**Finding the pressure at which Ta2O5 (I4/mmm) reaches a target lattice parameter a**

The aim is to find the pressure at which the lattice parameter a of Ta2O5 (I4/mmm) equals 5.2248 Å to within 0.0010 Å. I use PBEsol calculations carried out with VASP. For this question I was limited to 0, 2, 4 and 6 GPa.

I begin at 0 GPa, where I find 5.2511 Å. At this point my result was too high. It is known that pressure usually shortens the lattice parameters, so the next setting I chose was 2 GPa, and it yielded 5.2405 Å. The last step helped but did not go far enough. A run further on, at 4 GPa, yields 5.2318 Å. From a linear estimate based on the last two runs, I expect the target near 5.6 GPa. I run the closest available setting, 6 GPa, and obtain 5.2253 Å. This is close enough to 5.2248 Å to meet the tolerance, and I stopped there.